Among 9 crystals that contain antimony, one with an effective hole mass of 0.394 mₑ, within 0.050 mₑ, is sought. Calculations use PBE+D3(BJ) in GPAW 26.7.0, one candidate per run.

The table lists the band gap of every candidate, taken from earlier calculations.

| candidate | band gap (eV) |
|---|---|
| In3SbSe4S2 (Cm) | 0.45 |
| Bi2Sb2Te4SeS (Cm) | 0.30 |
| Nb2BiSbCl16 (C2) | 1.54 |
| Sb3AsSe3 (R3m) | 0.76 |
| NaNbSb2O6 (P4mm) | 0.69 |
| ScSb3Te5Se (Pm) | 0.40 |
| BiSbI6 (R3) | 2.13 |
| Al3SbAs2 (P3m1) | 0.78 |
| NbSbCl8 (Cmmm) | 0.78 |

In earlier results for crystals that contain antimony, the band gap and the effective hole mass mostly rise together. A candidate with a larger band gap is therefore expected to have a larger effective hole mass.

First run: In3SbSe4S2, giving 0.543 mₑ. To bring the value down, Bi2Sb2Te4SeS (band gap 0.30 eV, so smaller) is tried: 0.100 mₑ. Estimating linearly, the target corresponds to a band gap of about 0.40 eV. ScSb3Te5Se, at 0.40 eV, is run next and gives 0.124 mₑ. Search closed without a match after three runs. The results so far and the search rule indicate that the wanted crystal should have a band gap between 0.40 eV and 0.45 eV. None of the untried candidates falls in that interval. Closest result: In3SbSe4S2, at 0.543 mₑ.